We have 13 crystals that contain sulfur. We want one whose band gap is 0.6 eV, give or take 0.1 eV. Candidates are calculated one by one with WC in GPAW. The geometries come from an earlier relaxation with r2SCAN.

The known values of mean atomic mass for the candidates are as follows.

```
candidate,structure,mean atomic mass (u)
Ba2Cu2CS,P-6m2,74.30
K2S,antifluorite,36.75
MgCdTeS,P3m1,74.09
AgGaS2,P-4m2,60.43
Cu2HgGeS4,I-42m,66.07
Zn3SeS2,Cm,56.54
AlGaAg2S4,I-4,55.09
BaTiS3,P4mm,56.28
Mg6TeSe3S2,P3m1,47.87
CuInS2,I-42d,60.62
CoAsS,P2_13,55.30
Zn2SeS,R3m,60.45
LuScB2S6,R-3,43.39
```

We use a rule from earlier results for crystals that contain sulfur. A higher mean atomic mass usually comes with a smaller band gap. This guides the choice.

First up is Cu2HgGeS4, with a result of 0.0 eV. A lower mean atomic mass should bring the value up. So we try Zn3SeS2, at 56.54 u. The result is 1.6 eV. The last two results, joined by a straight line, point to a mean atomic mass of roughly 62.50 u. Next: CuInS2 (60.62 u), result 0.0 eV. A straight line through the last two results puts the target at a mean atomic mass of about 59.09 u. Of the candidates left, AgGaS2 comes nearest, at 60.43 u, and it gave 0.6 eV. That is the crystal we wanted. It took four runs.